### Tuning the volume per atom of HfTiCrN3 (P3m1) through the biaxial strain in the (0001) plane

The question was which biaxial strain in the (0001) plane brings the volume per atom of HfTiCrN3 (P3m1) to 10.16 Å³, give or take 0.01 Å³. I answered it with SevenNet-0 runs in SevenNet 0.13.0. We can only run it at -2, -1, 0, +1 and +2 %.

First I tried 0 %. The result was 10.29 Å³. So far the value is too high. Since stretching a crystal usually gives it more volume, the next setting should be -1 %. It gives 10.23 Å³. A straight line through the two latest results hits the target near -2.2 %. The nearest setting is -2 %, and there the result was 10.17 Å³. This lies within the tolerance of the target. The search took three runs.